Screening crystals that contain germanium by band gap

The task is to find, among 8 crystals that contain germanium, a crystal whose band gap is 2.25 eV within 0.02 eV. Each candidate is calculated in turn with optB88-vdW, using VASP. The geometries are those obtained by relaxing each crystal with r2SCAN+rVV10. The table below lists the mean atomic mass of every candidate, known beforehand.

```
candidate	structure	mean atomic mass (u)
GeSnSeS	Pm	75.59
ScGeSbTe4	R3m	107.11
GeSnSeS	P2_1/m	75.59
GeSnTeSe	Pm	99.48
Ge2SeS	Pm	64.07
Ge2Sn2TeSe2S	Pm	87.54
HfTa2GeO8	Pmm2	61.75
HfTi2GeO8	Pmm2	39.57
```

For crystals that contain germanium, earlier results link mean atomic mass and band gap: where the mean atomic mass is higher, the band gap is mostly smaller. This trend guides the choice.

The calculation for Ge2Sn2TeSe2S, the first candidate, gives 0.83 eV.

This is too low, so the next candidate has a lower mean atomic mass: HfTi2GeO8, at 39.57 u. It gives 2.24 eV.

With 2.24 eV, HfTi2GeO8 meets the target after two runs.